## Finding the biaxial strain in the (0001) plane at which Mg2HgTe2Se (P3m1) reaches the wanted mean nearest-neighbour distance

For Mg2HgTe2Se (P3m1), I look for the biaxial strain in the (0001) plane at which the mean nearest-neighbour distance comes to 2.7100 Å, within 0.0010 Å, using PBEsol in VASP 6.6.1. The available runs cover -1.2, 0, +1.2 and +2.4 %, with nothing in between.

The first run, at 0 %, gives 2.6910 Å.

So far the value comes out too low. I choose +2.4 % next because stretching a crystal usually moves its atoms apart, and it gives 2.7096 Å. That result is close enough to 2.7100 Å, and the search ends after two runs.